Setting the maximum gap near the Fermi level of GaAlN2 (R-3m) through adjustment of the share of Ga replaced by Ge

For GaAlN2 (R-3m), the share of Ga replaced by Ge is sought at which the maximum gap near the Fermi level equals 2.979 eV within 0.100 eV. The search uses mBJ as implemented in VASP. Prior to these calculations, all structures had been relaxed using r2SCAN. Runs may be carried out at 0, 6.25, 12.5 and 25 %, and at no other settings.

The first run, at 0 %, gives 3.839 eV. The first run was made at one end of the range of settings, and its value came out too high. Only settings on one side of it therefore remain, so 12.5 % was run next, giving 2.319 eV. Fitting a straight line to the last two results puts the target at roughly 7.1 %. The closest setting that can be used is 6.25 %, and it gives 3.006 eV. That lies within tolerance of the target of 2.979 eV, and the search stops after three runs.

The runs described above are listed in the table below in the order in which they were carried out.

| share replaced (%) | max. gap near the Fermi level (eV) |
|---|---|
| 0 | 3.839 |
| 12.5 | 2.319 |
| 6.25 | 3.006 |